### Finding the biaxial strain in the (0001) plane that gives SrSb2O6 (P-31m) a chosen birefringence

We seek the biaxial strain in the (0001) plane at which SrSb2O6 (P-31m) has a birefringence of -0.143, within 0.003. The calculations use PBE in VASP 6.6.1. The available settings are -3.6, -2.4, -1.2 and 0 %. No others can be used.

First run: at 0 %, the value is -0.195. An extreme setting was tried first. The value there is too low. Only one direction is left open. Setting -1.2 % is run next. It yields -0.176.

A linear estimate puts the target at about -3.3 %. The closest setting we can use is -3.6 %. This yields -0.142. This is close enough. The search is complete after three runs.